### Finding the biaxial strain in the (10-10) plane for a target in-plane stress in YZnPO (R-3m)

This run series determines the biaxial strain in the (10-10) plane at which the in-plane stress of YZnPO (R-3m) reaches -1.72 GPa, within 0.30 GPa. Each run is a PET-OMAD-S calculation in UPET. Only the settings -1.6, -0.8, +0.8 and +1.6 % are available for runs.

The search starts at +0.8 %. The result is 1.53 GPa. The current value is too high. It is known that more stretching needs more tensile stress. The search therefore moves to -0.8 %, which gives -1.60 GPa. The run at -0.8 % gives -1.60 GPa. This meets the target of -1.72 GPa. The search took two runs.